## Setting the effective electron mass of HfO2 (P2_1/c) through the choice of biaxial strain in the (100) plane

Question: at which biaxial strain in the (100) plane does the effective electron mass of HfO2 (P2_1/c) reach 1.44 mₑ, within 0.02 mₑ? We answer it with calculations using PBE in VASP. The available settings are -1.5, 0, +1.5 and +3 %. There are no runs at any other setting.

First run, at -1.5 %: 1.58 mₑ. Too high at an extreme setting means the search can only move one way. The next run uses 0 % and returns 1.44 mₑ. Inside the tolerance. The search finishes after two runs.